### NbRuO4 (Cmmm) and the strain along [010] under uniaxial stress needed for a target density of states near the Fermi level

At which strain along [010] under uniaxial stress does the density of states near the Fermi level of NbRuO4 (Cmmm) reach 0.75 states/eV per atom, within 0.01 states/eV per atom? Calculations with PBEsol in Quantum ESPRESSO 7.5 answer this. Only the settings -2.4, -1.2, 0, +1.2 and +2.4 % are available for calculation.

Starting at 0 %, we get 0.69 states/eV per atom. We are below the target but cannot yet tell which way to move, so the next run uses -1.2 % and returns 0.66 states/eV per atom. A linear estimate places the target around +2.4 %. We take the nearest setting, +2.4 %, and obtain 0.76 states/eV per atom. That meets the target of 0.75 states/eV per atom within the tolerance, so no further runs are needed.